At which pressure does Bi2Sb2Te3Se3 (Cm) attain a lattice parameter b of 4.14 Å, to within 0.01 Å? This was determined from PBE+D3(BJ) calculations performed with the unnamed plane-wave code. Calculations are available only at the following settings: 0, 1.5, 3 and 4.5 GPa.

We began at 0 GPa, which yields 4.21 Å. Because pressure usually shortens the lattice parameters, a value that is too high indicates on which side the target lies. The next run was therefore made at 1.5 GPa and yielded 4.17 Å.

From a linear estimate based on the last two runs, the target should be reached near 2.6 GPa. The run at 3 GPa, the nearest available setting, gives 4.14 Å. The result is within the tolerance, so no further runs were required.